The aim here is to find the biaxial strain in the (0001) plane at which ZnS (P6_3mc) attains a density of 4.225 g/cm³, to within 0.009 g/cm³. The density is computed with PBEsol in VASP. No settings other than -0.75, 0, +0.75 and +1.5 % were considered in the runs.

We begin at 0 %, where the calculation yields 4.204 g/cm³. The current value is too low, and the physics offers a clear guide here: stretching a crystal usually lowers its density. Following this, the search turns to -0.75 %, where the value is 4.247 g/cm³. No available setting meets the target of 4.225 g/cm³ within the tolerance. The results for the neighbouring settings -0.75 % and 0 % bracket it, but both miss. Of the two, 0 % comes closest, giving 4.204 g/cm³, and linear interpolation places the target at roughly -0.37 %.